The aim is to find the strain along [11-20] under uniaxial stress for which TiSn2Se5S (P3m1) has a density of 5.349 g/cm³, with a tolerance of 0.006 g/cm³. Each run is a calculation with r2SCAN+D3(BJ) in GPAW. Keep in mind that runs exist for -1.5, 0, +1.5 and +3 % only.

A first calculation at 0 % yields 5.423 g/cm³. At this point the result is too high. It is known that stretching a crystal usually lowers its density. The search therefore continues with +1.5 %, and the value becomes 5.384 g/cm³. The last two runs, joined by a straight line, point to about +2.8 %. The nearest available setting is +3 %. It gives 5.348 g/cm³. This meets the target within the tolerance. In total the search took three runs.